This entry looks for an elastic constant C13 of 99 GPa, to within 8 GPa, among 13 crystals that contain nitrogen, calculating one candidate at a time with PET-OMAD-S in UPET. Known volumes per atom of the candidates, taken from earlier calculations:

| candidate | volume per atom (Å³) |
|---|---|
| Zr2HfTaN4 (P3m1) | 11.27 |
| CaTiPN (R3m) | 14.44 |
| TaMoN (I-4m2) | 12.34 |
| Ti2WCN2 (P3m1) | 9.68 |
| KN3 (R-3m) | 20.27 |
| Ga5AsP2N2 (R3m) | 16.85 |
| GaInAsN (P3m1) | 18.65 |
| CuAsN2 (I-42d) | 11.17 |
| HfTa2CN2 (P3m1) | 10.96 |
| Li3TlH8N4 (I-4) | 10.38 |
| ScAlN2 (P3m1) | 12.26 |
| Au4BN2Cl (P4/mmm) | 15.36 |
| Zr3HfAlN3 (P-6m2) | 13.81 |

Earlier results for crystals that contain nitrogen show that those with a larger volume per atom mostly have a lower elastic constant C13. This guides the choice among the candidates. A first calculation on HfTa2CN2 returns 218 GPa. Too high. Next is Ga5AsP2N2, which has a larger volume per atom (16.85 Å³), giving 53 GPa. A linear estimate from the last two results places the target near a volume per atom of 15.21 Å³. The closest remaining candidate is Au4BN2Cl (15.36 Å³), which gives 98 GPa. That matches the target within tolerance, and the search ends with this crystal.